Problem: which of 8 crystals that contain beryllium has an entropy at 298 K of 12.35 J/(K·mol of atoms), within 0.60 J/(K·mol of atoms)? The entropy at 298 K is calculated for one candidate at a time with LDA in VASP 6.6.1.

Here are the candidates together with their volume per atom, taken from earlier calculations.

| candidate | volume per atom (Å³) |
|---|---|
| ZnBeSe2 (P-4m2) | 19.0 |
| Be5Co (F-43m) | 7.7 |
| Zn3BeSe4 (P-43m) | 20.3 |
| ZnBe3Se4 (P-43m) | 17.8 |
| BePd (CsCl type) | 10.7 |
| Be5Pt (F-43m) | 8.5 |
| Be5Pd (F-43m) | 8.5 |
| BeSe (zinc blende) | 16.5 |

For crystals that contain beryllium, a larger volume per atom mostly goes with a higher entropy at 298 K, as earlier results show. We use this to choose. For Be5Pd, the first candidate, the result is 13.24 J/(K·mol of atoms). Too high, then. Next is Be5Co, whose volume per atom of 7.7 Å³ is smaller, and it yields 12.50 J/(K·mol of atoms). That result matches the target of 12.35 J/(K·mol of atoms), and the search stops after two runs.